A search among sheets that contain tungsten for a given energy above the bulk

Which of 9 sheets that contain tungsten has an energy above the bulk of 0.54 J/m², within 0.01 J/m²? The energy above the bulk is calculated for one candidate at a time with PET-MAD-S 1.6+D3(BJ) in UPET 0.3.1. Earlier calculations provide the layer spacing of every candidate. The table shows them.

<table>
<tr><th>candidate</th><th>form</th><th>layer spacing (Å)</th></tr>
<tr><td>WMoSe2S2</td><td>3 layers</td><td>6.30</td></tr>
<tr><td>W4SeS7</td><td>2 layers</td><td>6.20</td></tr>
<tr><td>WTeS</td><td>3 layers</td><td>6.64</td></tr>
<tr><td>W2MoS6</td><td>2 layers</td><td>6.14</td></tr>
<tr><td>W2Mo2Se3S5</td><td>2 layers</td><td>6.32</td></tr>
<tr><td>WSe2</td><td>2 layers</td><td>6.62</td></tr>
<tr><td>W3MoS8</td><td>2 layers</td><td>6.14</td></tr>
<tr><td>W2MoSe2S4</td><td>2 layers</td><td>6.30</td></tr>
<tr><td>W3TeS5</td><td>2 layers</td><td>6.49</td></tr>
</table>

The candidates are sheets that contain tungsten. In earlier results for such crystals, a larger layer spacing mostly went with a lower energy above the bulk. This rule guides the search. The first candidate is W3TeS5. Its energy above the bulk comes out at 0.47 J/m². That is too low. The next candidate has a smaller layer spacing. It is W2MoS6, at 6.14 Å, and it gives 0.53 J/m². This crystal is the one sought. No further candidates need checking.